At which share of Mo replaced by W does the density of states near the Fermi level of NbMo2 (CdI2 type) reach 0.572 states/eV per atom, give or take 0.005 states/eV per atom? Calculations with LDA in VASP can answer that. Runs are possible at 0, 25, 50, 75 and 100 %, and at no other settings.

The search opens at 100 %, with a result of 0.472 states/eV per atom. The opening run sat at one end of the range of settings, and its value was too low. With only one direction left to explore, we move to 75 %, which produces 0.495 states/eV per atom. The step was in the right direction but too short, so we go on to 25 % and get 0.546 states/eV per atom. The value is heading toward the target but falls short, so we push on to 0 %, which gives 0.575 states/eV per atom. With this result inside the tolerance, the search is complete after four runs.

The table below lists every run described above, in the order in which they were made.

| share replaced (%) | DOS within 0.4 eV of the Fermi level (states/eV per atom) |
|---|---|
| 100 | 0.472 |
| 75 | 0.495 |
| 25 | 0.546 |
| 0 | 0.575 |